At which pressure does the volume per atom of Ta2O5 (Cmmm) come to 13.687 Å³, within 0.020 Å³? We answer this with PBEsol calculations in VASP. Only the settings 0, 2.5, 5 and 7.5 GPa are available for runs.

We start at 5 GPa and obtain 13.536 Å³. So far the result is too low, and pressure lowers the volume per atom. The search therefore moves to 0 GPa, giving 13.821 Å³. A linear estimate from the last two runs puts the target near 2.4 GPa. We run at 2.5 GPa, the closest available setting, and get 13.675 Å³. This is close enough to the target, and the search ends after three runs.